Finding the pressure that gives Ca3Au8 (Im-3m) a target mean nearest-neighbour distance

The goal is a mean nearest-neighbour distance of 2.8290 Å, within 0.0020 Å, for Ca3Au8 (Im-3m), and the setting we vary is the pressure. All runs use r2SCAN in VASP 6.6.1. Only the settings 0, 1.5, 3, 4.5 and 6 GPa are available for runs, so the search is limited to these.

The search begins at 0 GPa, where the value is 2.8482 Å.

Our current value is too high. Physics points the way here: pressure usually brings the atoms closer together. Following that, we moved to 1.5 GPa and obtained 2.8376 Å.

A linear estimate based on the last two runs suggests about 2.7 GPa, so the next run is at 3 GPa, which comes out at 2.8296 Å.

This lies within the tolerance of the target, so the search ends here, after three runs.